Selecting one of the crystals that contain aluminium by its longitudinal speed of sound

We want a crystal among 11 crystals that contain aluminium whose longitudinal speed of sound is 5.4 km/s to within 0.1 km/s. Each candidate is calculated separately with PBEsol in the unnamed plane-wave code.

Earlier calculations give the mean nearest-neighbour distance of each candidate:

| candidate | structure | mean nearest-neighbour distance (Å) |
|---|---|---|
| MnAl2Ir | P4/mmm | 2.557 |
| ZnAl2Te4 | P-42m | 2.638 |
| AlGaIn2S6 | R3 | 2.445 |
| YAlN2 | C2/m | 2.046 |
| Al2In2BiAs3 | Amm2 | 2.556 |
| AlB2SbAs2 | P3m1 | 2.200 |
| TiAlIrRu | P4mm | 2.600 |
| Sc3AlN4 | P-6m2 | 2.090 |
| AlGaInAsP2 | Cm | 2.409 |
| Sc3Al3In5BN12 | P31m | 1.925 |
| AlInCdO4 | R3m | 1.995 |

Earlier results for crystals that contain aluminium show that those with a larger mean nearest-neighbour distance mostly have a lower longitudinal speed of sound. This guides the choice.

1. The search starts with AlInCdO4, which yields 5.9 km/s.
2. Since the value exceeds the target, we pick Sc3AlN4, with a larger mean nearest-neighbour distance of 2.090 Å. Its result is 8.7 km/s.
3. The result for Sc3AlN4 moved away from the target, against the rule of thumb, so the mean nearest-neighbour distance is not all that counts. The search continues. Since the value exceeds the target, we pick ZnAl2Te4, with a larger mean nearest-neighbour distance of 2.638 Å. Its result is 3.7 km/s.
4. A linear estimate from the last two results places the target near a mean nearest-neighbour distance of 2.452 Å. The closest candidate left is AlGaIn2S6, at 2.445 Å, which yields 5.5 km/s.

AlGaIn2S6 gives 5.5 km/s and thus meets the target of 5.4 km/s.